Pressure needed for the target mean nearest-neighbour distance of SrHfTi2O6 (P4/mmm)

Using MACE-MPA-0 in MACE, we search for the pressure at which the mean nearest-neighbour distance of SrHfTi2O6 (P4/mmm) equals 2.072 Å within 0.001 Å. At present, runs can be done only at 0, 2, 4 and 6 GPa.

The first result, at 0 GPa, is 2.079 Å.

The value so far is too high. Since pressure usually brings the atoms closer together, the next run used 2 GPa, which gave 2.073 Å. This is within tolerance of the target, so the search ends.